We search 12 crystals that contain hafnium for one with a density of 7.16 g/cm³ to within 0.20 g/cm³, computing each candidate in turn with LDA in Quantum ESPRESSO 7.5.

Known values of mean atomic mass for the candidates are as follows.

<table>
<tr><th>candidate</th><th>structure</th><th>mean atomic mass (u)</th></tr>
<tr><td>HfTiSi3Ge</td><td>C2</td><td>63.87</td></tr>
<tr><td>Zr3HfC2N2</td><td>Cm</td><td>63.02</td></tr>
<tr><td>HfTiPb2O6</td><td>P4/mmm</td><td>73.68</td></tr>
<tr><td>ZrHfSiGe</td><td>P4/mmm</td><td>92.61</td></tr>
<tr><td>HfCo2Si2</td><td>I4/mmm</td><td>70.51</td></tr>
<tr><td>HfSi2C3</td><td>P3m1</td><td>45.12</td></tr>
<tr><td>ZrHf2C3</td><td>Immm</td><td>80.71</td></tr>
<tr><td>HfTaAl4</td><td>F-43m</td><td>77.89</td></tr>
<tr><td>HfAlCu2</td><td>Heusler</td><td>83.14</td></tr>
<tr><td>Hf3CN</td><td>R-3</td><td>112.30</td></tr>
<tr><td>HfMoTeS3</td><td>P3m1</td><td>83.04</td></tr>
<tr><td>Hf4Nb3</td><td>Imm2</td><td>141.81</td></tr>
</table>

Guided by earlier results for crystals that contain hafnium, in which the density is mostly higher where the mean atomic mass is higher, the search proceeds accordingly.

First, ZrHf2C3 is calculated, yielding 11.03 g/cm³.

This is too high, so a crystal with a lower mean atomic mass follows: HfSi2C3, with 45.12 u. It gives 6.34 g/cm³.

This is too low, so a crystal with a higher mean atomic mass follows: HfTiSi3Ge, with 63.87 u. It gives 7.11 g/cm³.

With the target of 7.16 g/cm³ met, this crystal is the one sought, found after three runs.